### Finding among films with (11-20) faces a crystal with a given ionisation energy

To find which of 14 films with (11-20) faces reaches an ionisation energy of 5.3 eV within 0.1 eV, the candidates are calculated in turn with HSE06 in VASP 6.6.1. The calculations start from structures that were relaxed earlier with PBEsol. The table below lists the band gap of each candidate, taken from earlier calculations.

\begin{tabular}{lrrr}
\hline
candidate & crystal structure & film & band gap (eV) \\
\hline
CsRbTiF6(11-20) & P3m1 & 9.1 Å & 6.53 \\
MgGeN2(11-20) & P3m1 & 6.4 Å & 2.25 \\
SiGe3(11-20) & P3m1 & 5.9 Å, H-capped & 2.71 \\
Si3SnC4(11-20) & P3m1 & 6.4 Å & 1.66 \\
GeSnTeS(11-20) & R3m & 4.2 Å & 1.59 \\
AlGaPN(11-20) & P3m1 & 7.0 Å & 2.03 \\
Ca6Zn4S5F10(11-20) & – & 10 Å, Zn at the surface & 3.82 \\
NaBiS2(11-20) & R-3m & 16.1 Å & 2.21 \\
Si(11-20) & P6\_3/mmc & 3.8 Å, H-capped & 3.90 \\
Ge3TeSeS(11-20) & P3m1 & 4.0 Å & 1.49 \\
TiSi3C4(11-20) & P3m1 & 6.3 Å & 1.88 \\
Ge4SnTe4Se(11-20) & R3m & 8.4 Å & 0.97 \\
CdPb3S4(11-20) & R-3m & 10.2 Å & 1.15 \\
Pb2SeS(11-20) & P3m1 & 10.4 Å & 0.92 \\
\hline
\end{tabular}

Earlier results for films with (11-20) faces show that those with a larger band gap mostly have a higher ionisation energy. The next candidate is chosen with this in mind. For the first candidate, CsRbTiF6(11-20), the calculation gives 9.5 eV. The last result exceeds the target, so CdPb3S4(11-20) is calculated next, with a smaller band gap of 1.15 eV. It gives 5.0 eV. By a straight line through the two latest results, the target lies near a band gap of 1.51 eV. So next is Ge3TeSeS(11-20), at 1.49 eV: 5.1 eV. The last two results, joined by a straight line, meet the target at a band gap of about 2.17 eV. Of the remaining crystals, NaBiS2(11-20) (2.21 eV) is closest. It gives 5.3 eV. This crystal is the one that was looked for, so the search ends here.